Which share of Ti replaced by V brings the density of TiCr2 (cubic Laves) to 6.575 g/cm³, within 0.040 g/cm³? PBEsol calculations in VASP are made at several settings to find out. Runs are available only at 0, 37.5, 62.5, 75 and 100 %.

The search starts at 37.5 %, which gives 6.703 g/cm³. Too high, but the direction is not yet known, so the next run is at 0 %. It gives 6.491 g/cm³. Settings 0 % and 37.5 % are neighbours, and the target of 6.575 g/cm³ lies between their results. Neither result falls within the tolerance. The closest is 0 %, with 6.491 g/cm³. A linear interpolation between the two reaches the target at about 15 %.